The runs below search 10 crystals of space group C2/m for one with a formation energy of -2.5339 eV/atom, within 0.0900 eV/atom. Candidates are taken in turn, and each is calculated with LDA in SIESTA. The table below shows the mean nearest-neighbour distance of every candidate, as known from earlier calculations.

| candidate | mean nearest-neighbour distance (Å) |
|---|---|
| Ta6WB7 | 2.244 |
| SiSn3Se8 | 2.573 |
| YSc2GaN4 | 2.202 |
| HfWSi4 | 2.623 |
| Sc2AlAg3O6 | 1.975 |
| HfTa2W2C5 | 2.166 |
| TaPt5 | 2.715 |
| Sc2Si2O7 | 1.704 |
| Sn2Pb3S5 | 2.879 |
| In2Ag | 3.029 |

Since earlier results for crystals of space group C2/m show that those with a larger mean nearest-neighbour distance mostly also have a higher formation energy, the mean nearest-neighbour distance served as a guide in choosing the next candidate.

The first candidate is HfWSi4, which gives -0.4440 eV/atom.

Since the value lies above the target, the search moves to a smaller mean nearest-neighbour distance and takes Sc2AlAg3O6 (1.975 Å), which yields -2.5616 eV/atom.

With this the search ended, since this crystal meets the target of -2.5339 eV/atom, after two runs in total.